Screening of crystals of space group Cmmm by density

Which of 12 crystals of space group Cmmm has a density of 9.902 g/cm³, within 0.300 g/cm³? The density is calculated for one candidate at a time, with PET-OMat-S in UPET 0.3.1. The mean atomic mass is already known for every candidate:

```
candidate	mean atomic mass (u)
Ag3Pd	107.5
TaNb3C4	63.5
Fe9Pd2Pt	75.9
TaAg	144.4
NbWMo2	117.2
Al8Ni5Cu2Ru	46.1
AgRe	147.0
PtRuS4	70.7
Ti3NiSi8	35.6
NiCu2Pt	95.2
Ti8CN7	30.8
AlSbSe2O2	56.4
```

Known trend for crystals of space group Cmmm: mean atomic mass and density mostly rise together. The choice of candidates follows this.

TaAg is calculated first. It gives 13.446 g/cm³.

Too high. So the next pick has a lower mean atomic mass. Ag3Pd, with 107.5 u, gives 10.470 g/cm³.

Linear estimate from the last two results: mean atomic mass of about 100.5 u. Nearest remaining candidate: NiCu2Pt, 95.2 u. Result: 12.482 g/cm³.

The rule of thumb fails for NiCu2Pt. Other factors besides the mean atomic mass matter. The search continues. Since the target has been exceeded, PtRuS4 is chosen for its lower mean atomic mass of 70.7 u, and it gives 6.436 g/cm³.

By a straight line through the last two points, the target lies at a mean atomic mass of about 84.7 u. The next pick is Fe9Pd2Pt (75.9 u), which gives 9.725 g/cm³.

The target was 9.902 g/cm³. This crystal meets it. No further candidates are needed.